The lattice parameter a of ScRu (CsCl type) should reach 3.142 Å within 0.004 Å. The pressure is varied to find the point. Method: PBEsol, program: Quantum ESPRESSO. The choice is limited to 0, 4, 8, 12 and 16 GPa. Runs at other settings are not possible.

At 16 GPa, the first calculation gives 3.076 Å. Pressure usually shortens the lattice parameters. The value so far is too low. So 8 GPa is tried next. It gives 3.116 Å.

Drawing a straight line through the two latest runs points to about 2.8 GPa. So the next run is at 4 GPa, which gives 3.139 Å. This lies within the tolerance. The search ends.